This protocol describes a search through 11 crystals that contain molybdenum for a formation energy of -0.278 eV/atom, within 0.040 eV/atom. The candidates are calculated one by one with VASP 6.6.1 at the LAK level.

For each candidate, the mean nearest-neighbour distance is known from previous calculations, as listed here.

| candidate | structure | mean nearest-neighbour distance (Å) |
|---|---|---|
| HfMoN2 | P-6m2 | 2.22 |
| TiCo2Mo | Cmmm | 2.63 |
| TiMo | Cmmm | 2.71 |
| TiMo3 | Immm | 2.73 |
| HfCdMoO6 | P312 | 2.00 |
| NbMo2N3 | P-6 | 2.05 |
| TaW6Mo | R-3m | 2.75 |
| Mo3Si | Pm-3n | 2.54 |
| TiAlMo2C2 | P6_3/mmc | 2.25 |
| CrAlMo | I4mm | 2.58 |
| TiW2MoSi5 | Cm | 2.61 |

For crystals that contain molybdenum, earlier results indicate that the formation energy is mostly higher when the mean nearest-neighbour distance is larger. The next candidate is chosen with this in mind. The first candidate is NbMo2N3. Its formation energy comes out as -0.627 eV/atom. The result is below the target. We therefore choose a candidate with a larger mean nearest-neighbour distance, namely TiAlMo2C2 (2.25 Å), and obtain -0.495 eV/atom. Linear estimate from the last two points: a mean nearest-neighbour distance of about 2.58 Å. The closest remaining candidate is CrAlMo, at 2.58 Å, and it yields 0.054 eV/atom. Since we are above the target, we move to a smaller mean nearest-neighbour distance. Mo3Si, at 2.54 Å, gives -0.289 eV/atom. That meets the target of -0.278 eV/atom, so the search stops with this crystal.